# Setting the volume per atom of Li2La2Ti3O10 (I4/mmm) by varying the pressure

At which pressure does the volume per atom of Li2La2Ti3O10 (I4/mmm) reach 10.8 Å³, within 0.1 Å³? Runs with PET-OMAD-S+D3(BJ) in UPET 0.3.1 answer this. The available settings are 0, 4, 8 and 12 GPa. No other setting can be run.

The search begins at 0 GPa, with a result of 11.1 Å³.

It is known that pressure lowers the volume per atom. Because the current value is too high, the next run used 4 GPa and obtained 10.7 Å³.

That result is within the tolerance, and the search stops after two runs.